Target: a minimum direct gap of 2.053 eV, within 0.100 eV, among 11 crystals of space group Pnnm. Candidates are computed one by one using PBE in Quantum ESPRESSO 7.5. Each candidate with its known mean atomic mass:

| candidate | mean atomic mass (u) |
|---|---|
| InS | 73.4 |
| Mg3B2O6 | 17.3 |
| GaHO2 | 25.7 |
| RuSe2 | 86.3 |
| WP2O8 | 34.0 |
| Mg3B2Se6 | 51.7 |
| Mg3B2S6 | 26.1 |
| La4S3N2 | 75.5 |
| RuP2 | 54.3 |
| GaInCu2O4 | 47.0 |
| OsSb2 | 144.6 |

Following earlier results for crystals of space group Pnnm, in which a higher mean atomic mass mostly came with a smaller minimum direct gap, the choice is made accordingly.

Starting with RuP2, the minimum direct gap comes out as 0.955 eV.

Since the value is too low, we pick GaHO2 with its lower mean atomic mass (25.7 u) and obtain 3.159 eV.

From a straight line through the last two points, the mean atomic mass should be near 40.1 u. We choose WP2O8, with 34.0 u, and obtain 1.744 eV.

A linear estimate from the last two results points to a mean atomic mass near 32.2 u, so we take Mg3B2S6 (26.1 u), the nearest remaining, and get 1.984 eV.

This lies close enough to the target of 2.053 eV, which makes this crystal the answer.